You wanted to know at which strain along [001] under uniaxial stress Si3SnO8 (Pmm2) has a volume per atom of 9.22 Å³, to within 0.01 Å³. I ran rigid-ion Morse in LAMMPS 22 Jul 2025 at several settings to find out. Keep in mind that the calculations can only be done at -2, -1, 0, +1 and +2 %.

First I tried 0 % and got 9.24 Å³. With the current value too high, and given that stretching a crystal usually gives it more volume, the sensible next step was -1 %. It produced 9.21 Å³. That was close enough, so the search ended after two runs.